I search for the strain along [001] under uniaxial stress at which the volume per atom of Sc2MnS4 (spinel) comes to 21.320 Å³, accepting a deviation of 0.008 Å³. Each run is a SevenNet-0 calculation in SevenNet 0.13.0. For the calculations, I am limited to -1.6, -0.8, 0, +0.8 and +1.6 %.

My first calculation is at 0 %, and the result is 21.357 Å³. The result is too high. I know that stretching a crystal usually gives it more volume, so the next setting is -1.6 %. It gives 21.278 Å³.

From the last two points, a straight line gives roughly -0.75 %. The closest setting I can use is -0.8 %, and it gives 21.319 Å³. With this I have met the target of 21.320 Å³ after three runs.